This search covers 12 crystals of space group R3m. The aim is a shear modulus of 39.75 GPa, within 2.00 GPa, calculated with MACE-MPA-0 in MACE 0.3.16, one crystal after another. For each candidate, the volume per atom is already known from earlier calculations. The table collects these values.

```
candidate	volume per atom (Å³)
HfTiC	14.7
YNbNi2Sn2	19.8
YVNi2Sn2	19.5
Ga3InSbP3	24.4
YTaNi2Sn2	19.6
InBSbN	18.1
MgAlGa3CdS8	20.0
Mn2TeSe	29.5
Cd2Hg2SeS3	27.7
CoNi2Cu	11.2
NiCu2Pt	12.9
ZrCoSi2Ge2	16.5
```

Within crystals of space group R3m, earlier results show that a larger volume per atom mostly means a lower shear modulus. The search relies on this rule for these crystals only.

First candidate: InBSbN. Its shear modulus comes out at 22.06 GPa. Since the value is too low, we try HfTiC, which has a smaller volume per atom (14.7 Å³). Result: 62.77 GPa. Linear estimate: a volume per atom of about 16.6 Å³. Nearest remaining candidate: ZrCoSi2Ge2 (16.5 Å³). Result: 56.78 GPa. The search ends with no match after three runs. Judging by the results and the guiding rule, the wanted volume per atom lies between 16.5 Å³ and 18.1 Å³, but the untried candidates offer nothing there. The best result remains 56.78 GPa for ZrCoSi2Ge2.